### Finding the biaxial strain in the (001) plane at which Hf2Ta3WC6 (Cm) reaches a target mean nearest-neighbour distance

We determine at what biaxial strain in the (001) plane the mean nearest-neighbour distance of Hf2Ta3WC6 (Cm) comes to 2.251 Å within a tolerance of 0.002 Å. The calculations are carried out with PBE in VASP 6.6.1. Runs are available at -1, 0, +1 and +2 % and at no other setting.

We begin at 0 %, where the calculation yields 2.231 Å.

As the current result is too low and stretching a crystal usually moves its atoms apart, the search continues on the side this indicates, with +2 %. That run gives 2.250 Å.

Since this falls inside the tolerance, the search ends, after two runs in total.